This search looked for a crystal among 11 crystals of space group P4/mmm with a density of 9.7 g/cm³, within 0.2 g/cm³. The density was computed one candidate at a time, with PET-OMAD-S in UPET 0.3.1.

For all candidates, the mean atomic mass was already available, as shown in the table.

```
candidate  mean atomic mass (u)
Ga5Sb4As                     91
BaSn2PbO6                    68
KCu4Se3                      66
Sr2NbBiO6                    57
Ta3As5                      115
La2PTe                      109
SrCaPb6                     171
Mg2ZnPd                      55
TaNb2Ru3                    112
ZrSiCN                       36
Ti2CdSi                      59
```

The choice was guided by earlier results for crystals of space group P4/mmm, in which a higher mean atomic mass was mostly found together with a higher density. The search began with La2PTe. Its density came out as 6.1 g/cm³. To bring the value up, a candidate with a higher mean atomic mass was needed. The choice was SrCaPb6, at 171 u, and its result was 9.6 g/cm³. The result was within the tolerance, so this crystal was the one looked for.